Screening crystals that contain chlorine by band gap

Which of 14 crystals that contain chlorine has a band gap of 3.922 eV, within 0.100 eV? The band gap is calculated for one candidate at a time, with LDA in PySCF 2.15.1. All structures come from an earlier relaxation with PBE+D3(BJ). Known beforehand is the mean atomic mass of each candidate:

```
candidate         mean atomic mass (u)
ZnCd2Cl6 (P-3m1)                    56
BiTeCl (P6_3mc)                    124
ZrHfBr4Cl4 (P2)                     73
LaTeCl (P6_3mc)                    101
YTeCl (P6_3mc)                      84
ZnCl2 (R-3m)                        45
CdHgBr2Cl2 (Pm)                     91
ZrHfBr2Cl6 (P1)                     64
InTeCl (P6_3mc)                     93
ZrHfBr6Cl2 (P1)                     82
CdHgPCl (R3m)                       95
HgICl (P-4m2)                      121
ZnCdCl4 (P2/m)                      53
ZrHfCl8 (P2)                        55
```

Earlier results for crystals that contain chlorine show a trend. Those with a higher mean atomic mass mostly have a smaller band gap. This guides the choice. For ZnCd2Cl6, the first candidate, the calculation gives 3.228 eV. Below target, so the search turns to a lower mean atomic mass. ZnCl2 has 45 u and gives 3.902 eV. Close enough. This is the crystal with a result near 3.922 eV, and no more candidates are needed.